We look for a crystal with a basal-plane product of resistivity and mean free path of 16.69 ×10⁻¹⁶ Ω m², allowing 0.60 ×10⁻¹⁶ Ω m², among 9 crystals of space group R-3m that contain nitrogen. One candidate at a time is calculated with r2SCAN in the unnamed plane-wave code.

Values of the Fermi velocity for all candidates, known from earlier calculations, are given here.

| candidate | mean Fermi velocity (×10⁵ m/s) |
|---|---|
| Ti2AlN | 3.54 |
| Hf2AlN | 5.49 |
| Ba2N | 3.15 |
| YZrN2 | 8.39 |
| Zr2AlN | 4.94 |
| InCd2N | 5.37 |
| LuZrN2 | 8.36 |
| Sr2N | 5.20 |
| Ca2N | 5.23 |

For crystals of space group R-3m that contain nitrogen, previous results suggest a simple guide: where the Fermi velocity is higher, the basal-plane product of resistivity and mean free path is mostly smaller. The candidates are picked with this in mind.

We begin with Ca2N. Its basal-plane product of resistivity and mean free path comes out as 22.34 ×10⁻¹⁶ Ω m².

That is too high, so the next candidate has a higher Fermi velocity: YZrN2, with 8.39 ×10⁵ m/s. It gives 12.29 ×10⁻¹⁶ Ω m².

The value is too low. A lower Fermi velocity should help, so Hf2AlN (5.49 ×10⁵ m/s) is next. Its result is 16.37 ×10⁻¹⁶ Ω m².

This is close enough to 16.69 ×10⁻¹⁶ Ω m², so this crystal is the answer to the search.